### Selecting from crystals of space group P3m1 that contain arsenic by volume per atom

Our task is to find, among 16 crystals of space group P3m1 that contain arsenic, a crystal with a volume per atom of 31.0 Å³, within 0.7 Å³. Each candidate is calculated in turn with SCAN, using GPAW 26.7.0.

The table below lists the mean atomic mass of every candidate, which is known in advance.

| candidate | mean atomic mass (u) |
|---|---|
| AlGa3SbAs3 | 72.8 |
| AlInAs2 | 72.9 |
| Al3AsP2 | 36.3 |
| In3SbAsP | 95.4 |
| Al2AsP | 40.0 |
| CuAsS2 | 50.6 |
| Ga2SbAs | 84.0 |
| In2AsP | 83.9 |
| AlGa2AsP2 | 50.5 |
| Ga2AsP | 61.3 |
| Al2SbAs | 62.7 |
| In2SbAs | 106.6 |
| GaAlAs2 | 61.6 |
| B2AsP | 31.9 |
| B4AsN3 | 20.0 |
| Ga4AsN3 | 49.5 |

For crystals of space group P3m1 that contain arsenic, earlier results suggest that the mean atomic mass and the volume per atom tend to rise together: a higher mean atomic mass mostly comes with a larger volume per atom. This helps us choose among the candidates. Our first choice is Ga2SbAs, for which we obtain 25.6 Å³. Since the value is too low, the search turns to a higher mean atomic mass, choosing In2SbAs (106.6 u). It gives 31.3 Å³. This crystal thus meets the target of 31.0 Å³ within the tolerance, and the search is complete after two runs.